We have 13 crystals of three elements, and we want the one whose longitudinal speed of sound comes to 5.661 km/s, give or take 0.200 km/s. Each candidate gets its own PBEsol calculation in VASP.

From earlier calculations, we already know the mean nearest-neighbour distance of each candidate:

```
candidate     structure  mean nearest-neighbour distance (Å)
Be4Te3Se          P-4m2                               2.3646
NbGaO4             P2/c                               1.9199
TiSnS4             Imma                               2.4544
InBO3              R-3c                               1.5403
NaSbTe2            R-3m                               3.1000
Zn2CdS3            P3m1                               2.3485
TaNbN2            P-3m1                               2.1943
Y2SbP            P4/mmm                               2.9393
ZrCO4          I4_1/amd                               1.5252
Li4BrCl3           C2/m                               2.5266
Ba2TeSe          P4/mmm                               3.3807
RbLaS2             R-3m                               3.0010
GaInPt     half-Heusler                               2.6716
```

Earlier results give a useful rule for crystals of three elements: where the mean nearest-neighbour distance is larger, the longitudinal speed of sound is mostly lower. We let this guide the choice. Starting with NbGaO4, the longitudinal speed of sound is 7.230 km/s. The result exceeds the target. The next choice, TiSnS4, has a larger mean nearest-neighbour distance of 2.4544 Å and gives 4.454 km/s. The linear estimate from the last two results is a mean nearest-neighbour distance of about 2.2220 Å. We take TaNbN2 (2.1943 Å), the closest one left, and get 7.220 km/s. A straight line through the last two results puts the target at a mean nearest-neighbour distance of about 2.3409 Å. Of the crystals left, Zn2CdS3 comes closest with 2.3485 Å, and it gives 4.872 km/s. One thing to write down before we move on: this search finished without a hit. The rule we searched by and the numbers so far both point to a mean nearest-neighbour distance between 2.1943 Å and 2.3485 Å, yet none of the candidates left untried has one in that range. Of everything we ran, Zn2CdS3 came closest, at 4.872 km/s.